## A crystal with a chosen band gap from among crystals that contain oxygen

We search 16 crystals that contain oxygen for one with a band gap of 1.5 eV (to within 0.2 eV), calculating candidates one by one with PBE in VASP.

Earlier calculations give the formation energy of each candidate, listed below.

```
candidate    structure  formation energy (eV/atom)
Zn2Cd3CuO6        P3m1                       -0.99
RbLi6BiO6         R-3m                       -1.71
La3ScO6           Amm2                       -3.45
AgBiO2          Pmc2_1                       -0.69
SrZrTiPbO6          Pm                       -2.81
LaTaO4            C2/c                       -3.26
MgAl2O4           Pnma                       -2.85
Au2SnPbO4        P-3m1                       -0.69
ZrHf3O8          I-42d                       -3.54
TaNb3CO3           R3m                       -1.26
Ba2HfTiO6         Amm2                       -3.24
WTeO6           P4/mmm                       -1.40
TaBiSb2O10          Pm                       -1.43
YSc3O6              R3                       -3.53
BaCaLuAsO6      P4/nmm                       -2.58
Ba2NaTa3O10     P4/mmm                       -2.83
```

We are guided by a trend from earlier results for crystals that contain oxygen: a higher formation energy mostly comes with a smaller band gap.

The first result, for Zn2Cd3CuO6, is 0.0 eV. The value is too low, and RbLi6BiO6, having a lower formation energy of -1.71 eV/atom, is therefore examined. It gives 1.5 eV. The search ends here, since this crystal is the one that matches 1.5 eV.